This section determines, by rSCAN calculations in VASP 6.6.1, the pressure that brings the lattice parameter c of ZrTiO4 (P-4m2) to 5.119 Å within 0.007 Å. Only the settings 0, 2.5, 5 and 10 GPa can be computed.

Starting at 0 GPa, the result is 5.189 Å. The setting 5 GPa is chosen next, since the value so far is too high and pressure usually shortens the lattice parameters. The calculation at 5 GPa gives 5.117 Å. The result lies within the tolerance, so the search ends here.